The film height of Sb2S3 (single layer) should come to 6.59 Å, within 0.01 Å. The question is which biaxial strain in its plane achieves this, and PBE calculations in VASP 6.6.1 settle it. Runs were possible at a fixed set of values, namely 0, +0.8, +1.6 and +2.4 %.

We start at 0 %. The result is 6.65 Å. The first result, from an end of the range, was too high. All remaining settings lie on one side of it. The next choice is +0.8 %. That run returns 6.59 Å. That counts as a match for 6.59 Å. The search stops after two runs.